At which isotropic strain does the shortest interatomic distance of AlN (zinc blende) reach 1.836 Å, within 0.003 Å? We answer this with r2SCAN calculations in the unnamed code. Only -3, -2.5, -2, -1.5, -1, -0.5 and 0 % can be chosen as settings for a run.

We begin with 0 %, which gives 1.892 Å. The current value is too high, and since stretching the lattice lengthens the bonds, we choose −0.5 % for the next run. It yields 1.883 Å. Drawing a straight line through the last two points, we expect the target at about −3.11 %. At −3 %, the nearest setting we can use, the result is 1.835 Å. Since this lies within the tolerance, we stop here.

The following table summarises the runs discussed so far, from first to last.

\begin{tabular}{lr}
\hline
strain (\%) & shortest distance (Å) \\
\hline
0 & 1.892 \\
-0.5 & 1.883 \\
-3 & 1.835 \\
\hline
\end{tabular}